# Matching a required bulk modulus among crystals of space group P31m that contain nitrogen

Of 10 crystals of space group P31m that contain nitrogen, one is sought whose bulk modulus comes to 205.74 GPa, within 8.00 GPa. Each candidate is calculated in turn with PET-OMAD-S in UPET 0.3.1. From earlier calculations, the candidates have the following values of formation energy:

\begin{tabular}{lr}
\hline
candidate & formation energy (eV/atom) \\
\hline
YGa3In2N6 & -0.4756 \\
In6PN5 & 0.0050 \\
Ga6PN5 & -0.4760 \\
TaVN2 & -1.2306 \\
Y2Sc3Al3InN9 & -1.4414 \\
TaVCN & -0.7992 \\
Al6PN5 & -1.2228 \\
Ga6As5N & -0.2816 \\
Al6As5N & -0.5169 \\
Zr2Hf3TiC3N3 & -1.3083 \\
\hline
\end{tabular}

The search is guided by a trend seen in earlier results for crystals of space group P31m that contain nitrogen: where the formation energy is higher, the bulk modulus is mostly lower. The calculation for In6PN5 comes first and yields 115.34 GPa. The value is too low. With a lower formation energy of −0.4760 eV/atom, Ga6PN5 is next and gives 155.47 GPa. A straight line through the last two results puts the target at a formation energy of about −1.0785 eV/atom. Of the crystals left, Al6PN5 comes nearest (−1.2228 eV/atom) and gives 166.82 GPa. To raise the result, a crystal with a lower formation energy is taken: Y2Sc3Al3InN9 (−1.4414 eV/atom). Its result is 200.21 GPa. Its result meets the target of 205.74 GPa within the tolerance, and the search among the crystals ends.